This section identifies which of 12 crystals of two elements reaches a volume per atom of 19.4 Å³ to within 0.6 Å³. Each candidate is calculated in turn with PBE in VASP 6.6.1.

The table below gives the known mean atomic mass for every candidate.

```
candidate,structure,mean atomic mass (u)
NaS3,Fm-3m,29.8
ZnH2,Cmmm,22.5
MoSi4,Amm2,41.7
Ta3Si,R-3,142.7
Ti2C,Fd-3m,35.9
Y3Nb,Cu3Au type,89.9
NaW,P6/mmm,103.4
Be2P,P-6m2,16.3
Si3Sn,P-6m2,50.7
NdMo,P6/mmm,120.1
InSb,P4/nmm,118.3
PtGe,P4/mmm,133.9
```

Earlier results for crystals of two elements link a higher mean atomic mass to a larger volume per atom in most cases, and the candidates are chosen accordingly.

We start with Ti2C, which gives 13.4 Å³. Since the result falls short of the target, the next candidate has a higher mean atomic mass. This is Y3Nb (89.9 u), which gives 27.3 Å³. From the last two results, a linear estimate suggests a mean atomic mass of about 59.2 u. Among the remaining crystals, Si3Sn (50.7 u) is closest, and its value is 19.7 Å³. It is the crystal that was looked for, and the search ends here.